We want to find, among 9 films that contain tellurium, a crystal with an ionisation energy of 6.09 eV, allowing 0.04 eV either way. The ionisation energy is calculated one candidate after another with HSE06@PBE in GPAW. We start from structures that had already been relaxed with PBEsol.

Earlier calculations give the band gap of each candidate, as listed in the table below.

```json
[
  {"candidate": "TeSe5(100)", "crystal structure": "C2", "film": "5.3 Å", "band gap (eV)": 0.86},
  {"candidate": "MgTe(10-10)", "crystal structure": "wurtzite", "film": "7.9 Å", "band gap (eV)": 3.29},
  {"candidate": "Zn2Cd2Te3Se(11-20)", "crystal structure": "–", "film": "9 Å, Se at the surface", "band gap (eV)": 2.19},
  {"candidate": "Zn2TeS(11-20)", "crystal structure": "R3m", "film": "6.1 Å", "band gap (eV)": 2.58},
  {"candidate": "Zn3Te2Se(10-10)", "crystal structure": "–", "film": "11 Å, Se at the surface", "band gap (eV)": 2.42},
  {"candidate": "NaSbTeSe(11-20)", "crystal structure": "R3m", "film": "10.6 Å", "band gap (eV)": 1.24},
  {"candidate": "ZnCdHgTe3(100)", "crystal structure": "Imm2", "film": "4.5 Å", "band gap (eV)": 2.33},
  {"candidate": "Zn3Te2S(11-20)", "crystal structure": "P3m1", "film": "4.1 Å", "band gap (eV)": 3.47},
  {"candidate": "ZrGeTe4(110)", "crystal structure": "Cmc2_1", "film": "7.7 Å", "band gap (eV)": 1.18}
]
```

Among films that contain tellurium, earlier results show that a larger band gap mostly goes with a higher ionisation energy. This trend helps us decide which candidate to try next.

First we calculate MgTe(10-10) and obtain an ionisation energy of 6.36 eV. This is too high, so we turn to a crystal with a smaller band gap: Zn2TeS(11-20), whose band gap is 2.58 eV. It gives 6.06 eV. We have therefore found the crystal we were looking for, after two runs in total.